Which of 14 crystals that contain scandium has an effective electron mass of 0.861 mₑ, within 0.050 mₑ? The effective electron mass is calculated with PBEsol in VASP 6.6.1, one candidate at a time.

The following table gives each candidate with its minimum direct gap, taken from earlier calculations.

```
candidate    structure  minimum direct gap (eV)
ScGa3In2N6        P3m1                      0.7
YSc2InN4          R-3m                      1.5
ScAl4InN6         P3m1                      1.6
Sc2GaInO6        P-3m1                      2.1
MgSc2SnO6         Imm2                      1.5
ScSbSe3             Cc                      0.9
ScTa2AlO8           P2                      3.8
BaScNbPbO6          R3                      2.9
Sc2Al3In2N7        R3m                      1.5
Sc2CuAgCl8         P-4                      2.3
YScIn2O6            R3                      2.9
LaScS3            Pnma                      1.6
La5ScO9           P3m1                      3.3
K3ScF6           Fm-3m                      6.3
```

Since earlier results for crystals that contain scandium mostly pair a larger minimum direct gap with a larger effective electron mass, the candidates are chosen accordingly.

The search begins with ScGa3In2N6. Its effective electron mass is 0.141 mₑ. The result falls short of the target. The next candidate therefore has a larger minimum direct gap: BaScNbPbO6 (2.9 eV), which gives 0.850 mₑ. With a result inside the tolerance, this is the crystal sought, found after two runs.